Using VASP with PBEsol, I searched for the biaxial strain in the (001) plane at which the band gap of HfO2 (P4_2/nmc) comes to 4.41 eV, within 0.01 eV. The runs are limited to the following settings: 0, +0.5, +1 and +1.5 %.

Starting point 0 %, result 4.59 eV. The value from the first run is too high, and that run used the end setting of the range. So the only settings worth trying are on the opposite side. With +1 % the result is 4.41 eV. Good enough. The search ends here, after two runs in total.